This record asks which of 11 films that contain tin has an ionisation energy of 6.6 eV, to within 0.1 eV. The ionisation energy is calculated for one candidate at a time with PBE in VASP.

The table below lists the mean nearest-neighbour distance of each candidate, taken from earlier calculations.

```
candidate	crystal structure	film	mean nearest-neighbour distance (Å)
Zr2SiSnO8(100)	I-4m2	3.4 Å	1.8538
Na2ZnSnSb2(100)	–	9 Å, Sn at the surface	2.9363
Na4SnS4(001)	P-42_1c	14.0 Å	2.5961
SnPb4Se5(11-20)	R-3m	6.6 Å	2.8214
SnPbTe2(110)	P4/mmm	16.2 Å	3.1440
CdSnO3(001)	C2/m	14.4 Å	2.0828
SnSe(001)	rock salt	12.0 Å	2.7674
SnSe2(001)	Fd-3m	5.5 Å	2.6357
Cs2SnI4Br2(101)	I4/mmm	6.8 Å	3.0144
BaSnS2(010)	P2_1/c	12.5 Å	2.7250
GeSn2Te2Se(11-20)	P3m1	8.7 Å	2.8048
```

The choice was guided by earlier results for films that contain tin: where the mean nearest-neighbour distance is larger, the ionisation energy is mostly lower.

1. A first calculation for SnSe(001) returns 4.1 eV.
2. The value is below the target, so Zr2SiSnO8(100) is chosen for its smaller mean nearest-neighbour distance of 1.8538 Å. Its result is 6.6 eV.

As this is close enough to the target of 6.6 eV, no further crystals were examined.